This brief looks among 10 crystals of space group Pm for one with a band gap of 0.778 eV, with a tolerance of 0.060 eV. Runs use TPSS in VASP 6.6.1, one candidate at a time. I used structures that had already been relaxed with r2SCAN. Below, I list the known mean atomic mass of every candidate.

```
candidate    mean atomic mass (u)
Pt4SiGe3                   128.29
Al5InSb2As4                 66.08
Al5InSbAs5                  62.18
Pt4SiPb3                   178.75
Al2SbP                      51.67
Al8SbAs7                    53.88
In3P2N                      70.07
Ta2NbVO10                   47.55
ZrPd3Si2Ge2                 76.49
Pt4SiSn3                   145.57
```

Guide for the choice: in earlier results for crystals of space group Pm, crystals with a higher mean atomic mass have mostly had a smaller band gap.

My first run is for In3P2N. The band gap is 0.000 eV. Below the target, so the next candidate should have a lower mean atomic mass. Ta2NbVO10, at 47.55 u, gives 1.477 eV. The linear estimate from the last two runs is a mean atomic mass near 58.21 u. The closest remaining candidate is Al5InSbAs5, at 62.18 u. It gives 1.025 eV. Drawing a straight line through the last two points, I expect the target at a mean atomic mass of roughly 70.17 u. I pick Al5InSb2As4 (66.08 u) and get 0.757 eV. It matches the target of 0.778 eV, and I stop after four runs.